Here we search for the share of Cr replaced by V that brings the distance to the site's neighbours of Cr3Ge (Pm-3n) to 2.660 Å, to within 0.001 Å. Each trial is a calculation with PET-MAD-S 1.6 in UPET. Only 0, 4.17, 8.33 and 16.67 % are available as settings for the runs, and any answer must be chosen from among them.

Our first calculation, at 8.33 %, yields 2.664 Å. That lies above the target, and one run alone cannot tell us the direction. A second run at 0 % gives 2.641 Å. The target now lies between the results at 0 % and 8.33 %, so the next run is at 4.17 %, which lies between them. It gives 2.660 Å. That result is close enough to the target, 2.660 Å, and the search ends after three runs.